The aim was to find which of 10 films with (110) faces that contain sulfur had an electron affinity of 5.31 eV, within 0.09 eV. The electron affinity was calculated for one candidate at a time with PBEsol in GPAW 26.7.0. Values of the band gap were available from earlier calculations for all candidates. They are collected in the table below.

| candidate | crystal structure | film | band gap (eV) |
|---|---|---|---|
| Li2S(110) | antifluorite | 6.1 Å | 3.12 |
| Si3SO5(110) | – | 11 Å, S at the surface | 3.00 |
| NaBS2(110) | P2_1/c | 8.5 Å | 2.03 |
| SnS(110) | rock salt | 12.2 Å | 0.51 |
| GeSnSeS(110) | Pmc2_1 | 11.7 Å | 0.80 |
| InAgS2(110) | I-42d | 6.2 Å | 1.49 |
| Hf3Sn3Te2S10(110) | – | 8 Å, Te at the surface | 0.31 |
| Ti3Sn3Se2S10(110) | – | 8 Å, Se at the surface | 0.55 |
| Ga2GeS(110) | I-42d | 7.9 Å | 0.90 |
| HfSnS4(110) | – | 8 Å, S at the surface | 0.90 |

Earlier results for films with (110) faces that contain sulfur showed that those with a larger band gap mostly had a smaller electron affinity. This guided the choice of candidates. The first candidate was GeSnSeS(110), with an electron affinity of 4.09 eV. The value fell short of the target, so the search moved to a smaller band gap, taking Hf3Sn3Te2S10(110) (0.31 eV). It gave 5.31 eV. With this, the crystal matching 5.31 eV had been found, after two runs.